For Si3SnO8 (Immm), we look for the biaxial strain in the (001) plane that brings the minimum direct gap to 3.4 eV, allowing a deviation of 0.1 eV, and we do so by running PBE+D3 calculations in PySCF. The crystal structures used here had been relaxed beforehand with PBE. In answering this, we are restricted to the settings at which a run can be made, namely -3, -2, -1 and 0 %.

We begin at 0 %, where the calculation yields 3.1 eV.

A value that is too low at an end of the range tells us which way to go, since settings exist on one side only. The next step is -2 %, and this run gives 3.6 eV.

A straight line through the last two runs reaches the target at about -1.2 %. The nearest available setting is -1 %, which gives 3.4 eV.

Since this is within the tolerance of the target, the search ends at this point.